### Selecting among crystals of space group Cmmm that contain oxygen by shear modulus

To find a crystal with a shear modulus of 74.2 GPa within 2.0 GPa among 9 crystals of space group Cmmm that contain oxygen, candidates are calculated one after another with MACE-MPA-0 in MACE 0.3.16.

For each candidate, the mean nearest-neighbour distance is known from earlier calculations and appears in the following table.

| candidate | mean nearest-neighbour distance (Å) |
|---|---|
| SiGeO4 | 1.8246 |
| SiGeSn2O8 | 1.8802 |
| InPO4 | 1.7855 |
| Ba3ZrHf2O9 | 2.2744 |
| La3Al2FeO9 | 2.0585 |
| ScTi3O4 | 2.1671 |
| Na6AgAuO4 | 2.1769 |
| YTaO4 | 2.0370 |
| TaNiO4 | 1.9841 |

Earlier results for crystals of space group Cmmm that contain oxygen show that those with a larger mean nearest-neighbour distance mostly have a lower shear modulus, and this guides the choice of candidates. First, SiGeO4 is calculated, giving a shear modulus of 166.9 GPa. The next candidate, Na6AgAuO4, has a larger mean nearest-neighbour distance of 2.1769 Å, chosen because the last result was too high. Its result is 15.6 GPa. From a linear estimate, the target should correspond to a mean nearest-neighbour distance of about 2.0405 Å. Next is YTaO4, whose mean nearest-neighbour distance of 2.0370 Å is nearest to that, giving 75.1 GPa. With this result the crystal sought is found, and no further candidates are examined.